# Setting the mean nearest-neighbour distance of Hf5Ga3 (P6_3/mcm) through the biaxial strain in the (0001) plane

Take Hf5Ga3 (P6_3/mcm). We change its biaxial strain in the (0001) plane until the mean nearest-neighbour distance is 2.782 Å, within 0.004 Å. The calculations are PET-MAD-S 1.6, done in UPET 0.3.1. The catch is that runs exist for -2.4, -1.2, 0, +1.2 and +2.4 % and for nothing in between.

The search begins at 0 %, which gives 2.768 Å. Right now we are too low. From physics, stretching a crystal usually moves its atoms apart. So the next run should use +2.4 %. That run gives 2.792 Å. A linear estimate from the last two points puts the target near +1.4 %. We run at +1.2 %, the closest available setting. That gives 2.781 Å. This is close enough to 2.782 Å. We are done, after three runs.

All the runs are collected in the table that follows. The order is the order in which they were made.

| strain (%) | mean nearest-neighbour distance (Å) |
|---|---|
| 0 | 2.768 |
| 2.4 | 2.792 |
| 1.2 | 2.781 |